In this example, the pressure is sought at which the lattice parameter c of Li2CuAgS2 (P-6m2) reaches 6.1624 Å, within 0.0400 Å. The question is answered by calculations with PBEsol in GPAW 26.7.0. The choice of settings is limited, since a run can be set up only at 0, 4, 8 and 12 GPa.

To begin with, a calculation is made at 0 GPa. It gives 6.5985 Å. A value that is too high has been obtained. As pressure usually shortens the lattice parameters, the next run is made at 4 GPa. This run yields 6.1744 Å. The result is close enough to the target, 6.1624 Å, and no further runs are needed. In total, two runs were made.